Our goal is a crystal with a volume per atom of 35.01 Å³, within 0.70 Å³, among 11 crystals of three elements. With optB88-vdW in CP2K, we calculate one candidate at a time until we find one. The following table shows the known mean atomic mass of all candidates.

```
candidate,structure,mean atomic mass (u)
AlWC2,P3m1,58.7
NiPdAs,P-62m,80.0
Ba2PbO4,I4/mmm,78.0
ReSnSe4,P-6m2,103.5
Si2SnO6,C222,30.1
ScAuSn,half-Heusler,120.2
ScAlN2,R-3m,25.0
Cs2SnCl6,Fm-3m,66.4
Nb2Pd3S8,Pbam,58.6
Bi2Te2Se,R-3m,150.4
TaPt2S6,C2/m,84.8
```

The choice of candidates is guided by earlier results for crystals of three elements, in which a higher mean atomic mass mostly comes with a larger volume per atom. We begin the search with NiPdAs, obtaining a volume per atom of 14.45 Å³. The result lies below the target. Following the rule of thumb, we pick a crystal whose mean atomic mass is higher, namely Bi2Te2Se (150.4 u), and obtain 34.61 Å³. The search among the crystals is complete, since this one meets the target of 35.01 Å³.